Calculations with MACE 0.3.16 at the MACE-MPA-0 level are used to find the biaxial strain in the (0001) plane at which Al2Ga3InAs6 (P31m) has a maximum zone-centre phonon frequency without LO shift of 345.6 cm⁻¹ ± 1.0 cm⁻¹. The data set contains runs at -0.8, 0, +0.8 and +1.6 % and at no other settings.

The search starts at 0 %, which gives 338.3 cm⁻¹. This is too low. A single run does not show which direction raises the value, so a second run is made at +0.8 %. It gives 330.8 cm⁻¹. From the last two points, a straight line predicts the target at about −0.78 %. Running at −0.8 %, the nearest available value, gives 345.6 cm⁻¹. This value meets the target within the tolerance, and the search is finished after three runs.